## Tuning the lattice parameter c of NiAgAsBr (R3m) by pressure

Aim: to find the pressure at which the lattice parameter c of NiAgAsBr (R3m) reaches 22.318 Å, within 0.004 Å. Method: PBE calculations in SIESTA 5.4.2. The protocol allows calculations at 0, 1.5, 3, 4.5 and 6 GPa and at no intermediate or further settings.

Starting at 0 GPa, the calculation yields 22.368 Å. The current result is too high. It is known that pressure usually shortens the lattice parameters, so the search moves to 1.5 GPa, where the value is 22.326 Å. Not far enough yet. The next setting, 4.5 GPa, lies further in the same direction and returns 22.303 Å. Drawing a straight line through the two latest results puts the target near 2.5 GPa, so the next run is at 3 GPa. It gives 22.317 Å. The value is within the tolerance, which ends the search after four runs.